## Finding the share of O replaced by N at which YTaO4 (P2/c) reaches a target lattice parameter a

Target: a lattice parameter a of 5.173 Å for YTaO4 (P2/c), within 0.001 Å. Setting to vary: share of O replaced by N. Each value is calculated with MACE-MPA-0 in MACE. Only 0, 3.12, 6.25 and 12.5 % can be used as settings.

First run: 6.25 %. Result: 5.158 Å. That is below the target. A single run cannot tell the direction, so we also try 3.12 %. It gives 5.156 Å. That step went the wrong way. A run on the other side, at 12.5 %, gives 5.173 Å. This is within the tolerance. The search ends after three runs.